At which strain along [0001] under uniaxial stress does the uniaxial stress of GeSiC2 (P-6m2) reach 0.321 GPa, within 0.030 GPa? We answer this with PBE+D3(BJ) calculations in the unnamed code. The available settings are -1, -0.5, +0.5 and +1 %. Runs at any other setting are not possible.

At −1 %, the first run gives −0.333 GPa. The last run gives a value that is too low. The next setting follows from the fact that more stretching needs more tensile stress. It is +0.5 %, and it gives 0.158 GPa.

The linear estimate from the last two runs is about +1.00 %. The closest setting we can use is +1 %. There the result is 0.307 GPa. The result at +1 %, 0.307 GPa, lies within the tolerance. We stop after three runs.